Finding the strain along [010] under uniaxial stress that gives GaIn3Se4 (Cm) a chosen volume per atom

We seek the strain along [010] under uniaxial stress at which GaIn3Se4 (Cm) has a volume per atom of 28.23 Å³, to within 0.02 Å³, and we use PBE+D3(BJ) in GPAW to find it. The setting must come from the list 0, +1.2, +2.4 and +3.6 %, as these are the only values at which a run is possible.

At +2.4 %, the starting point, the calculation yields 28.19 Å³.
So far the value is too low. Given that stretching a crystal usually gives it more volume, the search turns to +3.6 %, where the calculation yields 28.30 Å³.
The search ends without a setting inside the tolerance. The results for +2.4 % and +3.6 %, which are adjacent, bracket the target 28.23 Å³. Of these, +2.4 % comes closest and gives 28.19 Å³. Interpolating linearly between them yields about +2.8 % for the target.